## The pressure that gives Si3N4 (Fd-3m) a chosen mean nearest-neighbour distance

This entry finds the pressure at which the mean nearest-neighbour distance of Si3N4 (Fd-3m) reaches 1.7913 Å, within 0.0020 Å. Calculations with PBE in GPAW supply each value. Only the settings 0, 4, 8 and 16 GPa are available for this search.

Starting at 0 GPa, the calculation gives 1.8218 Å.

The current value is too high. It is known that pressure usually brings the atoms closer together. This points the search to 8 GPa, and the run there gives 1.8051 Å.

A straight line through the two latest results meets the target near 14.6 GPa. The closest available setting is 16 GPa, which gives 1.7902 Å.

This lies within the tolerance, so the search stops here.

The following table gives all runs in the order in which they were made.

| pressure (GPa) | mean nearest-neighbour distance (Å) |
|---|---|
| 0 | 1.8218 |
| 8 | 1.8051 |
| 16 | 1.7902 |